Setting the biaxial strain in the (0001) plane to reach a chosen volume per atom in La2PN (R-3m)

For La2PN (R-3m), we search for the biaxial strain in the (0001) plane that brings the volume per atom to 22.336 Å³. A result within 0.060 Å³ counts as a match. The method is PBE, and the program is VASP 6.6.1. Only the following settings are possible for the runs: -4.5, -3, -1.5 and 0 %.

We start at -3 %. The result is 21.950 Å³. The result was too low, so the setting had to change. From physics, stretching a crystal usually gives it more volume. This points to 0 %, which gave 22.793 Å³. The last two runs give a linear estimate of about -1.6 %. The nearest available setting is -1.5 %. It gives 22.371 Å³. This is within the tolerance, and the search is finished.